This search aims to identify, among 11 crystals of space group Pmm2, one whose maximum zone-centre phonon frequency without LO shift equals 216.3 cm⁻¹ within 20.0 cm⁻¹. The maximum zone-centre phonon frequency without LO shift of each candidate is computed individually with PET-OMAD-S in UPET 0.3.1.

The table below lists the mean nearest-neighbour distance of each candidate, as obtained in earlier calculations.

```
candidate   mean nearest-neighbour distance (Å)
Ti2NbMoSi4                               2.5957
AlGa3SbN3                                2.0285
GaCu6Si                                  2.5219
Si7Ge5                                   2.3802
Al4SbP2N                                 2.1820
HfTi2VSi4                                2.5595
BaCaIN                                   2.5717
Ag5AuSn2                                 2.9025
AlAg6Sb                                  2.8425
Ta2ReMoP4                                2.4548
Sc5Nb                                    2.8991
```

The choice of the next candidate is guided by earlier results for crystals of space group Pmm2, in which a larger mean nearest-neighbour distance is mostly accompanied by a lower maximum zone-centre phonon frequency without LO shift. The first calculation concerns AlGa3SbN3. Its maximum zone-centre phonon frequency without LO shift comes out at 678.1 cm⁻¹. As the value is too high, a candidate with a larger mean nearest-neighbour distance is selected, namely AlAg6Sb, with 2.8425 Å. Its result is 215.4 cm⁻¹. With this result inside the tolerance, the search identifies this crystal as the one sought.